Goal: find the pressure that gives MgZnSe2 (P6_3mc) a volume per atom of 24.553 Å³, to within 0.100 Å³. Method: MACE-MPA-0+D3(BJ) in MACE 0.3.16. Runs are possible only at 0, 2, 4 and 8 GPa.

Starting at 4 GPa gives 23.023 Å³. The current result is too low. We know that pressure lowers the volume per atom. So we move to 0 GPa. The result there is 24.501 Å³. The result lies within the tolerance, so the search is over.